We search 13 crystals that contain tellurium for one with a minimum direct gap of 1.22 eV, within 0.05 eV, and calculate the minimum direct gap with PBE+D3(BJ) in VASP for one candidate at a time. For each candidate, the formation energy is already known from earlier calculations:

```
candidate	structure	formation energy (eV/atom)
Bi6Te4Se3S2	Cm	-0.3292
In8TeSe4S3	P3m1	-0.4745
W2TeS3	Pmn2_1	-0.7048
WMoTe2S2	Cm	-0.5222
Al2Ga5InTe8	P3m1	-0.2898
Al4TeSe2S	P3	-0.6151
Sb8Te3Se9	Pm	-0.2141
Al6TeSe2S3	Cm	-0.6933
GaInTeSe	Cm	-0.3697
Mg3Te2Se	P3m1	-0.9231
W3MoTeS7	Cm	-0.8373
YSb3Te6	R3m	-0.4325
Ga4TeSe2S	P2/m	-0.5071
```

For crystals that contain tellurium, earlier results show that the minimum direct gap mostly falls as the formation energy rises, with a higher formation energy giving a smaller minimum direct gap. This steers the search.

We start with Al6TeSe2S3, which gives 1.44 eV. The result is too high, so we move to a crystal with a higher formation energy: Al4TeSe2S, with -0.6151 eV/atom. It gives 1.20 eV. This crystal meets the criterion, and the search closes.